Which pressure yields the wanted volume per atom in Al7NiPt2Ru4 (P4mm)

Which pressure gives Al7NiPt2Ru4 (P4mm) a volume per atom of 13.28 Å³? A deviation of up to 0.02 Å³ is accepted. The volume per atom is calculated with r2SCAN in GPAW 26.7.0. The available settings are 0, 2, 4 and 6 GPa. No others can be computed.

The first run, at 0 GPa, gives 13.42 Å³.

So far the result is too high. We know that pressure lowers the volume per atom. That points to 2 GPa, which gives 13.29 Å³.

The target is 13.28 Å³, and this result lies within the tolerance. We stop here.